The minimum optical phonon frequency of AlCuAg2 (P4/mmm) depends on the pressure. Target: 79.83 cm⁻¹, tolerance 2.00 cm⁻¹. Each run is a MACE-MPA-0 calculation in MACE 0.3.16. The calculations cover 0, 4, 8 and 16 GPa. No other settings are available.

First run, at 4 GPa: 92.23 cm⁻¹. That is too high. One run does not show which way to go, so a second run is made at 16 GPa. It gives 118.92 cm⁻¹. A linear estimate puts the target near -1.6 GPa. The run at 0 GPa, the nearest available, gives 80.52 cm⁻¹. The result is close enough to 79.83 cm⁻¹. The search ends here, after three runs.